I searched for the pressure that gave SiO2 (P4_32_12) a minimum direct gap of 5.654 eV within 0.006 eV, calculating each setting with LDA in SIESTA 5.4.2. The geometries came from an earlier relaxation with PBEsol. I was limited to runs at 0, 2.5, 5, 7.5 and 10 GPa, so no intermediate settings were tried.

I started at 5 GPa, which gave 5.623 eV. The value was below the target, but a single run gave no direction, so I tried 2.5 GPa as well. That gave 5.576 eV. A straight line through the last two runs reached the target at about 6.6 GPa. The nearest available setting was 7.5 GPa, which gave 5.653 eV. Since that was close enough to 5.654 eV, no further runs were needed.